### Screening crystals that contain tellurium for a given minimum direct gap

Question: which of 17 crystals that contain tellurium has a minimum direct gap of 1.334 eV, within 0.100 eV? The minimum direct gap is calculated with HSE06 in the unnamed code, one candidate at a time. Geometries were not relaxed here. They were taken from a relaxation with PBE.

For every candidate, the mean atomic mass is already known. It is listed below.

```
candidate           mean atomic mass (u)
HgCdTe2 (R3m)                        142
Zn6Te3SeS2 (P31m)                     77
Ca2Zn3Te3Se2 (R3m)                    82
Mg3TeS2 (P3m1)                        44
Ba2MgTeO6 (Fm-3m)                     52
Zn2Pb2Te3Se (R3m)                    126
MgZnTe2 (P3m1)                        86
ZnHgTeS (P-4m2)                      106
Pb6Te3SeS2 (P31m)                    147
AgInTe2 (I-42d)                      119
Zn3TeS2 (P3m1)                        65
Zn5Te2S3 (R3m)                        68
MgGe2TeO6 (Fm-3m)                     39
Pb4Te2SeS (P2/m)                     149
Zn3Cd2Te3Se2 (R3m)                    96
WTeO6 (P4mm)                          51
CdPbTeS (R3m)                        120
```

For crystals that contain tellurium, earlier results indicate that the minimum direct gap is mostly smaller where the mean atomic mass is higher. The search uses this to decide which candidate to try.

The first candidate is ZnHgTeS. Its minimum direct gap is 0.647 eV. Too low. Next is a crystal with a lower mean atomic mass, Zn6Te3SeS2 at 77 u. Result: 1.283 eV. This is the one that was looked for, with the target of 1.334 eV met.